**A crystal with a target band gap among crystals of space group P1 that contain oxygen**

The question is which of 12 crystals of space group P1 that contain oxygen has a band gap within 0.10 eV of 2.26 eV. Calculations with HSE06 in VASP are made for one candidate after another. The crystal structures had been relaxed with PBEsol before these calculations.

The table below gives the known mean atomic mass for every candidate.

```
candidate     mean atomic mass (u)
Na8TiSiO8                     21.5
Si2As3PO14                    26.8
ZrTi2Si3O12                   25.7
SiGe2PbN4O2                   46.9
CrWMo2O12                     38.7
Si3GeN4O2                     24.5
SiGe3As4O2                    57.8
K8TiPbO8                      38.7
ScInSiSnO7                    38.1
TiSi2GeN4O2                   26.5
Y2TaNbO8                      48.3
Ba3GeSnB6O16                  34.2
```

The choice of candidates rests on earlier results for crystals of space group P1 that contain oxygen. In these, the band gap is mostly smaller where the mean atomic mass is higher.

Beginning with Na8TiSiO8, the calculated band gap is 4.87 eV. Since the result lies above the target, a crystal with a higher mean atomic mass is taken next: CrWMo2O12, at 38.7 u, which gives 2.29 eV. With this result, the target of 2.26 eV is met within the tolerance. The crystal sought has thus been found.